# Finding the strain along [100] under uniaxial stress that gives Mg2As2O7 (C2/m) the wanted band gap

Using r2SCAN in VASP 6.6.1, I search for the strain along [100] under uniaxial stress at which the band gap of Mg2As2O7 (C2/m) equals 4.203 eV, within 0.004 eV. I can only run the calculation at the following settings: -2, -1, 0, +1 and +2 %.

At 0 % the calculation gives 4.167 eV.

This falls short of the target. To learn which way the value moves, I need a second run, and at -1 % I get 4.184 eV.

A straight line through the last two runs reaches the target at about -2.1 %. The nearest setting available is -2 %, which gives 4.200 eV.

This is within the tolerance, so the search ends here.